Here we search for the biaxial strain in the (10-10) plane that brings the volume per atom of KIn9CoNi (P-6m2) to 22.5 Å³ within 0.1 Å³, using PBEsol in VASP. Our choice is restricted to -2.4, -1.2, 0, +1.2 and +2.4 %, because these are the only settings at which a run can be done.

At 0 %, the starting point, the result is 23.2 Å³.

At this point the value is too high. Recall that stretching a crystal usually gives it more volume. Following this, we move to −2.4 %, which gives 22.5 Å³. Since this lies within the tolerance, we stop here.